Search among crystals that contain phosphorus for a given band gap

13 crystals that contain phosphorus. Looking for a band gap of 1.32 eV (within 0.05 eV). One calculation per candidate, PBE in FLEUR. Crystal structures: relaxed with PBEsol first. The values here were calculated on those. Candidates and their mean atomic mass, known in advance:

```
candidate          mean atomic mass (u)
BaNa3Sr2P3 (Amm2)                    53
Al4As3P (Pmm2)                       45
In3AuP4 (Pmmm)                       83
Ga3AsP2 (P-4m2)                      58
YP (rock salt)                       60
MnCrBiP (P3m1)                       87
Ca6SbPN2 (P4/mmm)                    42
Mg2PCl (P-6m2)                       29
Al2GaP3 (P3m1)                       36
TaW3Mo2B2P2 (Pm)                    101
TaNb7P8 (P2/m)                       67
V2PSe (P-6m2)                        53
CaBe2P2 (P-3m1)                      24
```

For crystals that contain phosphorus, a higher mean atomic mass mostly goes with a smaller band gap. That is from earlier results. We use it to pick the next candidate. Started with BaNa3Sr2P3. Got 1.26 eV. This is below the target, so a crystal with a lower mean atomic mass is next: Al4As3P, with 45 u. It gives 1.31 eV. This is the one. We stop here.